## What pressure gives AlB5N6 (Amm2) the volume per atom we want?

At which pressure does the volume per atom of AlB5N6 (Amm2) reach 9.38 Å³, give or take 0.07 Å³? Calculations with rev-vdW-DF2 in Quantum ESPRESSO can answer that. The possible settings are 0, 2, 4 and 8 GPa. Runs at other values are not an option.

The search opens at 0 GPa, with a result of 9.89 Å³.

With the current value too high, we can use a simple physical fact. Pressure lowers the volume per atom. Following this, the search moves to 2 GPa and obtains 9.38 Å³.

This meets the target of 9.38 Å³ within the tolerance, so no further runs are needed. In all, the search took two runs.